Target: a density of 3.0 g/cm³, within 0.2 g/cm³, among 10 crystals with the zinc-blende structure. Each candidate is calculated in turn with revPBE+D3(BJ) in GPAW 26.7.0. Each candidate's mean atomic mass is already available, as listed below.

| candidate | mean atomic mass (u) |
|---|---|
| GaF | 44.4 |
| BeS | 20.5 |
| HgS | 116.3 |
| HgSe | 139.8 |
| CuI | 95.2 |
| ZnS | 48.7 |
| CdSe | 95.7 |
| CdTe | 120.0 |
| InAs | 94.9 |
| BN | 12.4 |

For crystals with the zinc-blende structure, earlier results show mean atomic masses and densities rising together in most cases, and the choice of candidates follows this.

CuI comes first and gives 5.9 g/cm³. The result is too high. Next is BeS, whose mean atomic mass is lower (20.5 u), giving 2.5 g/cm³. A straight line through the last two results puts the target at a mean atomic mass of about 31.5 u. Of those left, GaF comes nearest (44.4 u) and gives 3.0 g/cm³. This crystal satisfies the target within tolerance and is the one sought.